Calculations with WC in SIESTA were used to find the share of O replaced by S at which the lattice parameter a of Li3AlGa2O6 (C2/m) came to 5.9126 Å, to within 0.0500 Å. Runs were available for 0, 16.7, 83.3 and 100 %, and only for these.

A first run was made at 0 %. It gave 5.0133 Å. The first run used a setting at one end of the range and gave a value that was too low. The search therefore moved to the only side left and tried 16.7 %, which gave 5.1647 Å. A straight line through the last two runs reached the target at about 99 %. The nearest available setting was 100 %, which gave 6.1106 Å. Taking a straight line through the previous two runs, the target lay at about 83 %. 83.3 % was the nearest setting available and gave 5.9299 Å. Since this met the target within the tolerance, the search was complete after four runs.